**Setting the volume per atom of HfTeSe (C2/m) by means of the strain along [010] under uniaxial stress**

I searched for the strain along [010] under uniaxial stress at which the calculated volume per atom of HfTeSe (C2/m) equals 26.701 Å³ within 0.010 Å³. All runs used PBE+D3(BJ) in the unnamed code. Only a fixed set of settings could be run, namely -1.5, -1, -0.5 and 0 %.

A first run at 0 % resulted in 26.782 Å³. The last result was too high, and because stretching a crystal usually gives it more volume, the following run used -1 %. It returned 26.609 Å³. A straight line through the last two runs reaches the target at about -0.47 %. The nearest available setting is -0.5 %, and it gave 26.697 Å³. This falls within the tolerance, and the search was complete.